# The volume per atom of TiPtGe (half-Heusler) and the biaxial strain in the (110) plane needed to hit the target

The question was what biaxial strain in the (110) plane brings the volume per atom of TiPtGe (half-Heusler) to 17.825 Å³, give or take 0.060 Å³. I searched for the answer with PBEsol in VASP. The settings available to me are -3, -1.5, 0, +1.5 and +3 %, and nothing in between.

At 0 %, the first result was 17.276 Å³.

The value so far was too low. Since stretching a crystal usually gives it more volume, I knew which side to go to, and the next run at +1.5 % gave 17.558 Å³.

A linear estimate from the two latest runs gives about +2.9 %. The nearest available setting is +3 %, and there the result was 17.829 Å³.

This is close enough to 17.825 Å³, and the search ended with that run.